## Searching crystals that contain magnesium for a given volume per atom

The aim is to find, among 15 crystals that contain magnesium, a crystal whose volume per atom is 30.2 Å³ to within 1.0 Å³. Candidates were calculated one after another using PBE in VASP. Each candidate is listed below together with its known mean atomic mass.

```
candidate	structure	mean atomic mass (u)
La3MgTe2	P6/mmm	116.04
Mg5Te	R32	41.52
MgO	WC type	20.15
Mg5ZrN2	F-43m	30.10
Mg2Cd3Te5	I-4m2	102.38
MgCd2Se3	P6/mmm	81.01
MgZr2N	P-1	55.19
RbMg3Zn	Pm-3m	44.75
MgZn3Te4	C2	91.36
MgSiH2O4	Pm	14.80
Mg3Te2O	P4/mmm	57.35
MgS5	P-62m	30.77
Tm2MgC2	C2/m	77.24
Mg3PtN	Pm-3m	56.40
MgSe5	F-43m	69.86
```

In earlier results for crystals that contain magnesium, crystals with a higher mean atomic mass have mostly shown a larger volume per atom. This observation is used to choose among the candidates.

1. The value obtained for MgZr2N, the starting candidate, is 18.0 Å³.
2. The next candidate is MgZn3Te4, selected for its higher mean atomic mass of 91.36 u, since the previous value was too low. Its result is 30.8 Å³.

The result falls within the tolerance, so this crystal is the one that was looked for, and the search ends after two runs.